For NbSi4Ge2C3 (P3m1), the pressure is varied until the lattice parameter a is within 0.0030 Å of 3.0573 Å. All runs use SevenNet-l3i5 in SevenNet 0.13.0. Calculations are available only at 0, 3, 6, 9 and 12 GPa.

At 12 GPa, the first calculation yields 3.0471 Å. Value so far: too low. Physically, pressure usually shortens the lattice parameters. The search therefore moves to 6 GPa, with the result 3.0730 Å. Fitting a straight line to the last two results puts the target near 9.6 GPa. The run at 9 GPa, the closest available setting, gives 3.0589 Å. That lies within the tolerance, so no further runs are made.